We want a lattice parameter c of 13.655 Å for CoAg (R-3m), within 0.030 Å. The setting to change is the pressure. All runs are MACE-MPA-0 calculations in MACE. Only a fixed set of settings can be used. These are 0, 3, 6, 9 and 12 GPa.

The first setting is 6 GPa. It gives 13.439 Å. So far the result is too low. Because pressure usually shortens the lattice parameters, the next setting is 0 GPa. It gives 13.710 Å.

The runs at 0 GPa and 6 GPa bracket the target. The next run is at 3 GPa, in between. The result is 13.564 Å. We end with the pair 0 GPa and 3 GPa. They are neighbours, and their results lie on either side of 13.655 Å. Neither is within the tolerance. The closer one is 0 GPa, at 13.710 Å. Along a straight line between the two results, the target would be reached at about 1.1 GPa.